# Screening crystals that contain selenium for a given volume per atom

Using UPET with PET-OMAD-S, we calculate the volume per atom of 13 crystals that contain selenium one at a time, until one reaches 27.64 Å³ within 0.40 Å³.

The following table shows the mean atomic mass for all candidates, taken as known.

```
candidate	mean atomic mass (u)
Mg2TeSe (P-4m2)	64
Cd10Te8SeS (Pm)	113
RbBSe3 (P2_1/c)	67
Pb3SeS2 (Cmcm)	127
Mg3SnTe2Se2 (Pmmm)	76
Li2Cu2TeSe (P4mm)	58
Zn2SeS (P-4m2)	60
SnPbSeS (P2_1/m)	109
AlGaSe3 (Cm)	67
GaInTl2Se4 (P2/m)	114
ZnWSe4 (P-42_1m)	94
MgCd4Te3Se2 (I-4m2)	101
SnPb2Se3 (Cmmm)	128
```

Earlier results for crystals that contain selenium show that those with a higher mean atomic mass mostly have a larger volume per atom. We use this to guide the choice of candidates. We begin with RbBSe3, which gives 26.51 Å³. Since the value is too low, the next candidate should have a higher mean atomic mass. We take Mg3SnTe2Se2, with 76 u, which gives 24.57 Å³. The calculation for Mg3SnTe2Se2 moved away from the target. This shows that the mean atomic mass is not the only thing that counts, and we continue. Since the value is too low, the next candidate should have a higher mean atomic mass. We take ZnWSe4, with 94 u, which gives 21.87 Å³. Against our rule of thumb, ZnWSe4 takes us away from the target. Other factors besides the mean atomic mass must matter, and we proceed with the search. Since the value is too low, the next candidate should have a higher mean atomic mass. We take SnPb2Se3, with 128 u, which gives 27.77 Å³. This is close enough to the target, so we have found the crystal in question.